The aim was to find which of 10 single layers that contain iodine had an electron affinity of 3.84 eV, within 0.06 eV. The electron affinity was calculated with PBEsol in GPAW 26.7.0, one candidate at a time. Earlier calculations had already given the band gap of every candidate. These values were as follows.

| candidate | band gap (eV) |
|---|---|
| CaI2 | 3.76 |
| CuTe2I | 0.96 |
| CuI | 2.07 |
| BiSbI2Br4 | 2.42 |
| MgCdICl3 | 3.25 |
| TaSeSI2 | 1.33 |
| MgGeI4 | 2.41 |
| HgI2 | 1.95 |
| CrIBr2 | 1.37 |
| InI3 | 1.84 |

For single layers that contain iodine, earlier results showed that the electron affinity was mostly smaller where the band gap was larger. The search made use of this.

InI3 was calculated first and gave 4.47 eV. A result that high called for a larger band gap. The next candidate, BiSbI2Br4, with a band gap of 2.42 eV, gave 4.08 eV. This was too high, so a crystal with a larger band gap came next: MgCdICl3, with 3.25 eV. It gave 3.59 eV. After three runs, the search was closed with no crystal found. The guiding rule and the earlier results placed the band gap of the wanted crystal between 2.42 eV and 3.25 eV. No candidate left to try lay in this interval. The nearest value obtained was 4.08 eV, for BiSbI2Br4.